**Setting the gap between filled and empty levels of Sc2O3 (R-3c) through the choice of share of Sc replaced by Pb**

Task: find the share of Sc replaced by Pb at which Sc2O3 (R-3c) has a gap between filled and empty levels of 0.13 eV ± 0.06 eV, using LDA in CP2K 2026.2. All crystal structures had been relaxed with PBE before these calculations. Only 0, 3.57, 6.25 and 25 % are available as settings for the runs.

A first calculation at 3.57 % yields 0.31 eV. That is too high, and one run does not show which way to go, so a second run follows at 6.25 %: 0.17 eV. The result is close enough to 0.13 eV, and the search ends here.